We want the biaxial strain in the (001) plane at which the strain normal to the plane of Sc3TaO7 (C222_1) reaches 1.121 %, within 0.200 %. MACE-MPA-0 calculations in MACE answer this. The runs exist for -2, -1, +1 and +2 %, and for no other settings.

Run one uses +1 % and yields −0.673 %. Here a crystal that is stretched in a plane usually gets thinner across it. Our result is too low, so −2 % is the sensible next step. It yields 1.532 %. The last two runs give a linear estimate of about −1.4 %. We choose −1 %, the closest setting, and find 0.737 %. We find no suitable setting. The target of 1.121 % falls between the results for the neighbouring settings −2 % and −1 %. Both lie outside the tolerance. Of the two, −1 % comes closest with 0.737 %. Interpolating in a straight line, we estimate the target at about −1.5 %.